A search among crystals that contain lanthanum for a given effective electron mass

The study searches 15 crystals that contain lanthanum for one with an effective electron mass of 0.70 mₑ, within 0.02 mₑ. We compute the effective electron mass for one candidate after another, using LDA in Quantum ESPRESSO.

Previous calculations supply the band gap for each candidate, listed here.

```
candidate        structure  band gap (eV)
LaPtSb        half-Heusler           0.31
La2AsN                P3m1           0.68
LiLaSn2O6             Pmm2           1.68
LaAlO3                R-3c           3.91
KLaHf2O6            P4/mmm           3.48
CsLaO2                P4mm           1.25
RbLaS2                R-3m           2.37
KLaSn2O6            P4/mmm           1.75
KLaO2                 R-3m           3.60
LaScAl2O6              R32           3.79
La2Hf3Ag2O10        I4/mmm           1.47
La2AlGaO6           P4/mmm           3.41
La2AlGaO6             C2/m           3.89
La2GaInO6           P4/mmm           1.64
La2Ag2Ge3O10        I4/mmm           0.37
```

Among crystals that contain lanthanum, a larger band gap mostly goes with a larger effective electron mass, according to earlier results. The search uses this to pick the next candidate. La2GaInO6 comes first and gives 0.61 mₑ. The value falls short, so we move to KLaSn2O6, with a larger band gap of 1.75 eV. It returns 0.23 mₑ. Contrary to the rule of thumb, KLaSn2O6 takes the value further from the target. The band gap alone does not decide the outcome, and we continue. Since the value lies below the target, we choose a larger band gap and calculate La2AlGaO6 (P4/mmm) (3.41 eV), which gives 0.52 mₑ. The result falls short of the target. We therefore pick LaAlO3, whose band gap is larger at 3.91 eV, and obtain 0.70 mₑ. With this result the search finds its crystal and stops after four runs.